Locating a crystal with a set density among crystals that contain nitrogen

This report covers a search among 13 crystals that contain nitrogen for a density of 6.515 g/cm³ within 0.300 g/cm³. Each candidate is calculated separately with PBE in the unnamed code. The mean atomic mass is already known for all candidates and is listed as follows.

| candidate | structure | mean atomic mass (u) |
|---|---|---|
| Ga3SbAsPN2 | Cm | 58 |
| Nb4VN5 | C2/m | 49 |
| Al3BN4 | Cmc2_1 | 18 |
| BaSrCa2N2Cl2 | R3m | 51 |
| Hf5N5O2 | C2/m | 83 |
| YScAl3GaN6 | C2 | 31 |
| LiSiNO | Pca2_1 | 16 |
| HfMo5N6 | P-31m | 62 |
| TiNb2CrN4 | P2/m | 43 |
| Ta6C2N | P312 | 125 |
| Y2Sc3AlN6 | C2 | 35 |
| ZrHfCN | Pmm2 | 74 |
| TiTaN2 | P-3m1 | 64 |

In earlier results for crystals that contain nitrogen, mean atomic masses and densities mostly moved in the same direction: a higher mean atomic mass, a higher density. This trend guides the selection here.

TiTaN2 is calculated first and gives 10.219 g/cm³.

Too high. Moving to a lower mean atomic mass, Y2Sc3AlN6 (35 u) is calculated and yields 4.788 g/cm³.

The last two results, joined by a straight line, point to a mean atomic mass of roughly 44 u. Next: TiNb2CrN4 (43 u), result 7.074 g/cm³.

Search closed without a match. From the results so far and the rule guiding the search, the wanted crystal should have a mean atomic mass between 35 u and 43 u, yet none of the untried candidates falls in that range. The closest result was that of TiNb2CrN4, at 7.074 g/cm³.